Among 8 crystals that contain tantalum, we look for one with a density of states near the Fermi level of 0.11 states/eV per atom, within 0.02 states/eV per atom. Each candidate is calculated in turn with revPBE in Quantum ESPRESSO. All structures were taken after a relaxation with LDA.

Each candidate's mean atomic mass is already available, as listed here.

```
candidate           mean atomic mass (u)
TaNbWMo3 (Cmm2)                    124.3
TaNbAlMo3 (Cmm2)                    98.1
TiTaNbMo3 (Cmm2)                   101.6
TaNbNiMo3 (Cmm2)                   103.4
Ta2Nb2SiC3 (R3m)                    76.5
Ba2TaBiO6 (P4/mmm)                  76.1
TaNbAgMo3 (Cmm2)                   111.6
Zr2Ta2SiC3 (R3m)                    76.1
```

For crystals that contain tantalum, previous calculations show a trend: the mean atomic mass and the density of states near the Fermi level mostly rise together. A higher mean atomic mass therefore suggests a higher density of states near the Fermi level. We begin with TaNbWMo3. Its density of states near the Fermi level comes out as 0.51 states/eV per atom. The last value is too high. A lower mean atomic mass points to TiTaNbMo3, at 101.6 u, which gives 0.90 states/eV per atom. For TiTaNbMo3 the value went the wrong way, although the rule of thumb suggested otherwise. The mean atomic mass alone does not decide the outcome. Since the value exceeds the target, Ba2TaBiO6 follows, with a lower mean atomic mass of 76.1 u. It yields 0.10 states/eV per atom. This result lies within the tolerance, which identifies the crystal being searched for.